The aim is to find, among 12 crystals of the Cu3Au type, one with a Young's modulus of 69.53 GPa, within 9.00 GPa. Candidates are calculated one after the other with AM05 in VASP. Known values of the mean nearest-neighbour distance, from previous calculations, for all candidates:

```
candidate	mean nearest-neighbour distance (Å)
GaIr3	2.707
Mg3Sc	3.173
NiPt3	2.697
Ni3Pt	2.541
ScIn3	3.152
MnNi3	2.475
MnPt3	2.732
InIr3	2.779
NiAu3	2.787
Co3Pt	2.544
CoPt3	2.700
ScPt3	2.790
```

Among crystals of the Cu3Au type, a larger mean nearest-neighbour distance has mostly gone with a lower Young's modulus in earlier results. The search uses this as a guide.

1. For MnPt3, the first candidate, the Young's modulus is 291.42 GPa.
2. Above target, so the next candidate is Mg3Sc, with a larger mean nearest-neighbour distance of 3.173 Å. It gives 45.44 GPa.
3. By a linear estimate, the target corresponds to a mean nearest-neighbour distance of about 3.130 Å. Among the remaining crystals, ScIn3 at 3.152 Å is closest. It gives 73.99 GPa.

The crystal meets the criterion, so no further candidate is needed. Total: three runs.